The question here is which of 9 crystals that contain titanium has a density of 8.9 g/cm³, within 0.1 g/cm³. The density is calculated for one candidate at a time with MACE-MPA-0 in MACE. The following table gives the known mean atomic mass of every candidate.

```
candidate	structure	mean atomic mass (u)
TiNb2SiC4	P3m1	39
TiZnPd2	P4/mmm	82
Ti2InCu	I4/mmm	69
TiGeO4	I4_1md	31
TiNi3	Cu3Au type	56
TiAlCo2	Heusler	48
Ti2ZnNi	P4/mmm	55
TiSiGe	C2/c	50
Ti2SnN2O	I4mm	43
```

Among crystals that contain titanium, a higher mean atomic mass has mostly gone with a higher density in earlier results, and the choice of candidates follows this. The first candidate is TiSiGe, with a density of 5.5 g/cm³. Too low a result points to a higher mean atomic mass, and TiZnPd2, at 82 u, is calculated next, yielding 9.0 g/cm³. The tolerance is satisfied, which identifies this crystal as the one the search was looking for.